Among 11 crystals of space group R3m, which one has a mean nearest-neighbour distance of 2.38 Å, within 0.04 Å? PBE+D3(BJ) calculations in VASP 6.6.1 are run for one candidate at a time.

Known mean atomic mass for each candidate:

```json
[
  {"candidate": "LiInNF", "mean atomic mass (u)": 38.7},
  {"candidate": "MgCuPBr", "mean atomic mass (u)": 49.7},
  {"candidate": "AlCuAsBr", "mean atomic mass (u)": 61.3},
  {"candidate": "GaAgSeS", "mean atomic mass (u)": 72.2},
  {"candidate": "NaBiAsBr", "mean atomic mass (u)": 96.7},
  {"candidate": "ScAuH2F2", "mean atomic mass (u)": 47.0},
  {"candidate": "AlInP2", "mean atomic mass (u)": 50.9},
  {"candidate": "TaBiC2", "mean atomic mass (u)": 103.5},
  {"candidate": "Mg2PBr", "mean atomic mass (u)": 39.9},
  {"candidate": "LiInH2F2", "mean atomic mass (u)": 27.0},
  {"candidate": "Bi2Sb2Te3Se3", "mean atomic mass (u)": 128.1}
]
```

For crystals of space group R3m, mean atomic mass and mean nearest-neighbour distance mostly rise together: a higher mean atomic mass, a larger mean nearest-neighbour distance. This guides which candidate comes next.

Starting with LiInH2F2 gives a mean nearest-neighbour distance of 1.91 Å. Too low. Next is a crystal with a higher mean atomic mass, AlCuAsBr at 61.3 u. Result: 2.46 Å. A straight line through the last two points meets the target near a mean atomic mass of 56.3 u. Among those left, AlInP2 is nearest with 50.9 u. Its result is 2.40 Å. This is the one that was looked for, with the target of 2.38 Å met.